GaAl3N4 (Pm): finding the share of Al replaced by Sc that gives a chosen formation energy

The question is which share of Al replaced by Sc gives GaAl3N4 (Pm) a formation energy of -1.37 eV/atom, to within 0.01 eV/atom. I answered it with PBE calculations in VASP. Runs are only available at 0, 33.3, 66.7 and 100 %.

Starting at 66.7 %: -1.25 eV/atom. That is too high, and one run doesn't tell which way to go, so I tried 100 %: -1.37 eV/atom. That meets the target of -1.37 eV/atom within the tolerance, so no further runs are needed.